# Pressure needed for a target elastic constant C13 of In (I4/mmm)

For In (I4/mmm), the elastic constant C13 depends on the pressure. Runs with PBEsol in VASP 6.6.1 find the pressure that gives 51.5 GPa, within 0.9 GPa. Calculations can be done at 0, 1, 2 and 4 GPa and at no other setting.

Start at 1 GPa. The run gives 47.1 GPa. Below the target. One point gives no direction. Second run at 4 GPa: 61.4 GPa. From the last two runs, a straight line puts the target at about 1.9 GPa. At 2 GPa, the closest setting, the run gives 51.8 GPa. The setting 2 GPa gives 51.8 GPa, which meets the target. The search used three runs.